## A screen of crystals of space group I4/mmm for a desired mean nearest-neighbour distance

This section seeks, among 16 crystals of space group I4/mmm, a crystal whose mean nearest-neighbour distance equals 2.589 Å to within 0.010 Å, with each candidate calculated in turn using HSEsol as implemented in the unnamed code.

Each candidate's mean atomic mass is available beforehand and is given in the following table.

```
candidate,mean atomic mass (u)
Fe2NiPt5,143.2
Nb2Ru,95.6
Ti6TaCu4Mo,68.2
V2In,72.2
V2Sn,73.5
Ta2Ru,154.3
RuMo2,97.7
WSi2,80.0
WGe2,109.7
Fe2PdPt5,149.2
Zn2Ni5Cu,61.0
Fe2CoPt5,143.3
Cr2Al,43.7
MnFe2Pt5,142.8
Al2Ni5Cu,51.4
V2Ga,57.2
```

For crystals of space group I4/mmm, earlier results indicate that a higher mean atomic mass mostly comes with a larger mean nearest-neighbour distance. This relation is used to direct the search.

The search begins with WGe2, whose mean nearest-neighbour distance comes out as 2.646 Å. With the value too high, the next choice is Nb2Ru, which has a lower mean atomic mass of 95.6 u and gives 2.732 Å. The result for Nb2Ru moved away from the target, contrary to the rule of thumb, which shows that the mean atomic mass is not all that counts. The search nevertheless continues. With the value too high, the next choice is Cr2Al, which has a lower mean atomic mass of 43.7 u and gives 2.409 Å. From a straight line through the last two results, the target should correspond to a mean atomic mass of roughly 72.6 u, and the nearest remaining candidate, V2In with 72.2 u, gives 2.589 Å. It follows that this is the crystal being looked for, found after four runs.